The task is to find, among 10 crystals that contain bismuth, one with a formation energy of −3.3309 eV/atom ± 0.1000 eV/atom. Candidates are calculated one by one with r2SCAN in VASP. Earlier calculations provide the mean nearest-neighbour distance of every candidate. The table shows them.

```json
[
  {"candidate": "SnBi2Te4 (I-4m2)", "mean nearest-neighbour distance (Å)": 3.14},
  {"candidate": "Ag3Bi2PSe6 (P-3m1)", "mean nearest-neighbour distance (Å)": 2.83},
  {"candidate": "La3Al4BiO12 (Im-3m)", "mean nearest-neighbour distance (Å)": 2.04},
  {"candidate": "CuAuBiSb (P3m1)", "mean nearest-neighbour distance (Å)": 2.71},
  {"candidate": "Rb3Ag3Bi2 (P-6m2)", "mean nearest-neighbour distance (Å)": 3.17},
  {"candidate": "KBi2 (cubic Laves)", "mean nearest-neighbour distance (Å)": 3.57},
  {"candidate": "NbPb2BiO6 (Pmm2)", "mean nearest-neighbour distance (Å)": 2.08},
  {"candidate": "LiBi (P4/mmm)", "mean nearest-neighbour distance (Å)": 3.17},
  {"candidate": "LaYSc3BiO9 (Cm)", "mean nearest-neighbour distance (Å)": 2.15},
  {"candidate": "In2Ni6BiSb (Pmm2)", "mean nearest-neighbour distance (Å)": 2.50}
]
```

For crystals that contain bismuth, earlier results link mean nearest-neighbour distance and formation energy. A larger mean nearest-neighbour distance usually comes with a higher formation energy. The next candidate is chosen on this basis. The first calculation, for CuAuBiSb, gives 0.0214 eV/atom. The result is above the target, so a crystal with a smaller mean nearest-neighbour distance comes next. This is La3Al4BiO12, with 2.04 Å. Its result is −3.3277 eV/atom. This crystal matches the target. The search ends after two runs.